**The biaxial strain in the (001) plane at which CoCu (Pmm2) attains a specified density**

This brief records a search for the biaxial strain in the (001) plane that brings the density of CoCu (Pmm2) to 8.818 g/cm³, to within 0.020 g/cm³, using PET-OMat-S as implemented in UPET. Only the settings -1.5, -0.75, 0, +0.75 and +1.5 % are accessible to the calculations.

The first run, at +0.75 %, gives 8.889 g/cm³.

At this stage the result is too high. It is known that stretching a crystal usually lowers its density. The search therefore moves to +1.5 %, where the value is 8.806 g/cm³.

This lies within the tolerance, and the search ends here.